Task: find which of 12 crystals that contain nitrogen has an elastic constant C44 of 130.10 GPa, within 6.00 GPa. Elastic constant C44 calculated one candidate at a time with PBEsol in the unnamed code. Candidates with their formation energy, as calculated before:

| candidate | formation energy (eV/atom) |
|---|---|
| HfNbW2N4 (P3m1) | -0.8045 |
| GaIn3As2N2 (P-4m2) | 0.0639 |
| HfIn3N4 (Pm-3m) | -0.1931 |
| Ga2SbAsN2 (P3m1) | 0.2031 |
| Al5GaN6 (P31m) | -1.3229 |
| Y3InN4 (I4/mmm) | -1.3208 |
| Ti2BrN (P-6m2) | -1.0085 |
| Hf4CN2 (I4/mmm) | -1.3908 |
| Sc2AlN3 (P4/mmm) | -1.7108 |
| LiMg4B3N6 (Im-3m) | -0.7976 |
| Mo2N (P-31m) | -0.4210 |
| RuWN2 (P3m1) | 0.0613 |

Among crystals that contain nitrogen, those with a higher formation energy have mostly had a lower elastic constant C44 in earlier results, so the search uses formation energy as a guide. Start with RuWN2: 58.17 GPa. Below target, so lower formation energy next: HfNbW2N4, formation energy -0.8045 eV/atom, gives 89.32 GPa. To bring the result up, Y3InN4 is calculated next, with a lower formation energy of -1.3208 eV/atom. It gives 113.72 GPa. From the last two results, linearly, target at formation energy ≈ -1.6674 eV/atom. Sc2AlN3 comes closest with -1.7108 eV/atom and gives 187.23 GPa. Linear estimate puts the formation energy at about -1.4077 eV/atom, so Hf4CN2 (-1.3908 eV/atom) is next. It gives 130.79 GPa. Accepted as the crystal looked for. Total: five runs.